### The change in volume per atom of gold-doped crystals and the search for a target value

Among 11 gold-doped crystals, the aim was to find one with a change in volume per atom of -1.1 %, within 0.1 %. Each candidate was calculated separately with PET-OMAD-S in UPET.

For each candidate, the distance to the site's neighbours was known from earlier calculations. The values were as follows.

```
candidate   crystal structure                                                                defect  mean distance to neighbours (Å)
NiPtIr2Si4                 Pm                                            Au-doped, cell of 32 atoms                           2.6253
ZnS                       R3m                                            Au-doped, cell of 30 atoms                           2.4198
PtSb                NiAs type                                            Au-doped, cell of 32 atoms                           2.8121
Cu3HgC                   R-3m                                            Au-doped, cell of 35 atoms                           2.7415
V3Pd                    Pm-3n                                            Au-doped, cell of 32 atoms                           2.6790
Na3In2Ag                Fd-3m                                            Au-doped, cell of 24 atoms                           2.9021
GeTe                      R3m  Au-doped, −1.5% biaxial strain in the (0001) plane, cell of 32 atoms                           2.9247
Hf2PtIrSi2             Pmc2_1                                            Au-doped, cell of 24 atoms                           2.5382
Co3IrSi4                   R3                                            Au-doped, cell of 32 atoms                           2.6279
LiMgHgPd                F-43m                                            Au-doped, cell of 32 atoms                           2.7502
Mg2Pb4SeS5               P3m1                                            Au-doped, cell of 36 atoms                           2.8785
```

Since earlier results for gold-doped crystals mostly paired a larger distance to the site's neighbours with a smaller change in volume per atom, this was used to decide which candidate to try. First, Au-doped Cu3HgC was calculated, giving a change in volume per atom of -0.7 %. To bring the value down, a candidate with a larger distance to the site's neighbours was needed. The choice was Au-doped PtSb, at 2.8121 Å, and its result was 0.8 %. For Au-doped PtSb, the result went the wrong way, against the rule of thumb. The distance to the site's neighbours was therefore not the whole story, and the search continued. Because the result was too high, the search turned to a larger distance to the site's neighbours. Au-doped GeTe, with a distance to the site's neighbours of 2.9247 Å, gave -1.1 %. The result was within the tolerance, so this crystal was the one looked for.